For SnSiO4 (Pmma), the pressure is sought at which the band gap comes to 4.49 eV within 0.01 eV. The runs use HSE06@PBE in GPAW 26.7.0. All structures come from an earlier relaxation with r2SCAN. Calculations are available only at the following settings: 0, 1.5, 3, 4.5 and 6 GPa.

At 0 GPa, the first run yields 4.24 eV. Since the first run sat at the edge of the available settings and fell short, the next run uses 3 GPa from the remaining side. The result is 4.42 eV.

A straight line through the last two runs reaches the target at about 4.2 GPa. The nearest available setting, 4.5 GPa, gives 4.49 eV. The result meets the target of 4.49 eV within the tolerance, so no further run is needed. The search took three runs.